### The mean nearest-neighbour distance of crystals that contain gallium and the search for a target value

In this section I try to find which of 10 crystals that contain gallium has a mean nearest-neighbour distance of 2.168 Å to within 0.020 Å, calculating the mean nearest-neighbour distance of one candidate after another with PBE in VASP 6.6.1. The following table gives the mean atomic mass of each candidate, which was known before the search.

| candidate | structure | mean atomic mass (u) |
|---|---|---|
| Al4Ga2Sb4AsP | P3m1 | 70.0 |
| Al2GaCl9 | P-3m1 | 36.9 |
| AlGaSbAs | Pc | 73.3 |
| GaBiO3 | I4/mcm | 65.3 |
| Ga2SeS | Pmn2_1 | 62.6 |
| MgGaInO4 | R3m | 39.0 |
| Sc4AlGaN6 | Pmmn | 30.0 |
| Al2Ga2SiO8 | C2/m | 26.9 |
| Ga3B2Sb2P3 | R3m | 56.7 |
| MgGa2P2 | P6_3/mmc | 45.1 |

Among crystals that contain gallium, previous results suggest that when the mean atomic mass is higher, the mean nearest-neighbour distance is mostly larger too, so this relation was used to select candidates.

Starting with Al2Ga2SiO8, the mean nearest-neighbour distance comes out as 1.832 Å. Since the result is too low, I chose a crystal with a higher mean atomic mass next, namely MgGa2P2 (45.1 u), and it gives 2.492 Å. The last two results give a straight line that reaches the target at a mean atomic mass of roughly 36.2 u, and Al2GaCl9, whose mean atomic mass of 36.9 u is nearest among those left, gives 2.351 Å. The value is above the target, so the search moves to a candidate with a lower mean atomic mass. This is Sc4AlGaN6, whose mean atomic mass is 30.0 u, and it gives 2.167 Å. This meets the target of 2.168 Å within the tolerance, so the search ends with this crystal after four runs.